### Setting biaxial strain in the plane normal to [001] for a target pressure in BaTe (rock salt)

This entry seeks the biaxial strain in the plane normal to [001] at which BaTe (rock salt) has a pressure of -0.71 GPa. A deviation of 0.09 GPa is accepted. The runs use PBEsol in the unnamed code. The permitted settings are -3, -2.5, -1, -0.5, +0.5, +1, +1.5, +2 and +2.5 %. Runs at other settings are not possible.

A first calculation at +2 % yields -0.99 GPa. The result up to now is too low. The relevant fact is that stretching a crystal lowers the pressure in it. This points toward +1.5 %. At +1.5 % the value is -0.77 GPa. The tolerance is met. The search is complete after two runs.